### Screening single layers for a wanted value of electron affinity

Problem: which of 9 single layers has an electron affinity of 4.42 eV, within 0.06 eV? I calculate the electron affinity with PW91 in GPAW 26.7.0, one candidate at a time. I did not relax the structures again, as this had been done beforehand with PBE+D3(BJ). Earlier calculations give the band gap of each candidate, as listed below.

```
candidate  band gap (eV)
ZrSnS4               0.2
WMo2S6               1.8
Hf3TiSe7S            0.3
PtSe2                1.3
ZrHf3Se7S            0.4
TiSeS                0.5
MoSe2                1.5
InAgCl4              2.0
Hf2SnS6              1.0
```

I choose using a trend from earlier results for single layers: where the band gap is larger, the electron affinity is mostly smaller.

My first choice is WMo2S6, which gives 4.14 eV.

The result is below the target. Next I try MoSe2, whose band gap is smaller (1.5 eV), and obtain 3.81 eV.

This is against the rule of thumb: MoSe2 lies further from the target. Other factors besides the band gap matter, so I keep searching. Since that falls short, I pick Hf2SnS6, with the smaller band gap of 1.0 eV. Its result is 5.58 eV.

Linear estimate: a band gap of about 1.3 eV. Among the remaining crystals PtSe2 is closest, with 1.3 eV, and I find 4.38 eV.

Answer: PtSe2. Its value of 4.38 eV meets the target after four runs.